**Searching among crystals of space group C2/m for a given minimum optical phonon frequency**

The target is a minimum optical phonon frequency of 112 cm⁻¹, within 3 cm⁻¹, among 11 crystals of space group C2/m. Each candidate is calculated separately with PBE in VASP 6.6.1. For each candidate, the volume per atom is known from earlier calculations:

| candidate | volume per atom (Å³) |
|---|---|
| ZnAg2SnO4 | 14.083 |
| YScIn2N4 | 13.086 |
| Pb6Se5S | 29.566 |
| Mg4ZnS5 | 17.598 |
| MgZnO2 | 9.893 |
| Mg4HfSiO8 | 10.955 |
| Hf5NbC6 | 12.297 |
| Ca4TeCI2 | 30.126 |
| Sc4AlInN6 | 11.301 |
| LiPSe2 | 21.929 |
| Mg4ZnSe5 | 20.585 |

Among crystals of space group C2/m, a larger volume per atom mostly goes with lower values of minimum optical phonon frequency, according to earlier results. The search uses this.

Calculated first, Sc4AlInN6 gives 127 cm⁻¹.

This is above the target. A candidate with a larger volume per atom should help, and YScIn2N4 has one, at 13.086 Å³. Its result is 111 cm⁻¹.

Being close enough to 112 cm⁻¹, this crystal ends the search.